One candidate at a time, PBEsol calculations in Quantum ESPRESSO are used to find which of 9 crystals of space group R3 that contain nitrogen reaches a band gap of 2.809 eV, to within 0.100 eV.

From earlier calculations, the formation energy is available for every candidate. These values are tabulated below.

```
candidate    formation energy (eV/atom)
Si3Sn3N8                          −0.35
Zr3Si3N8                          −1.24
CrAlMo4N6                         −0.65
Cd2Ge2N3Cl3                       −0.26
Al5InN6                           −1.22
Sc2Ga3InN6                        −0.83
Ti3Si3N8                          −1.19
TaNb5N6                           −0.92
Hf3Si3N8                          −1.29
```

Previous results show that, for crystals of space group R3 that contain nitrogen, the formation energies and band gaps mostly move in opposite directions: a higher formation energy goes with a smaller band gap. The choice was made accordingly.

For Zr3Si3N8, taken first, the band gap is found to be 2.423 eV.

To raise the value, Hf3Si3N8 is calculated (formation energy −1.29 eV/atom, lower): 2.748 eV.

This result meets the target of 2.809 eV, so the crystal sought has been found, after two runs.